### Protocol: finding a chosen effective electron mass within a set of crystals of four elements

The task is to find, among 9 crystals of four elements, one with an effective electron mass of 0.35 mₑ ± 0.01 mₑ. Candidates are calculated one after another with PBE in VASP.

The band gap of each candidate is known from earlier calculations and is listed in the table below.

| candidate | band gap (eV) |
|---|---|
| NaAlAsI (Fmmm) | 1.12 |
| Sc4AlInN6 (C2/m) | 0.91 |
| TaPbAsO6 (P312) | 1.49 |
| Rb6AlTlO6 (Cm) | 1.37 |
| YSc3GaN5 (R3m) | 0.36 |
| Ba2ZrHfO6 (Fm-3m) | 3.30 |
| MgAl4CdO8 (F-43m) | 3.50 |
| SrLa2SnO6 (R32) | 1.61 |
| Ga4In4As3P5 (P1) | 0.30 |

For crystals of four elements, earlier results suggest that the band gap and the effective electron mass mostly rise together. Candidates with a larger band gap are therefore expected to have a larger effective electron mass.

The first run is for SrLa2SnO6 and gives 0.54 mₑ. The result lies above the target, which points to a smaller band gap. The next candidate is YSc3GaN5, with 0.36 eV, and it gives 0.30 mₑ. The straight line through the two latest results reaches the target at a band gap near 0.62 eV, so Sc4AlInN6, at 0.91 eV the nearest remaining choice, is calculated next. It gives 0.47 mₑ. The search is concluded at this step. Given the rule that guided it and the values obtained, the band gap sought lies between 0.36 eV and 0.91 eV. Among the candidates that have not been tried, there is none in this range. For comparison, the closest result was that of YSc3GaN5, at 0.30 mₑ, after three runs in total.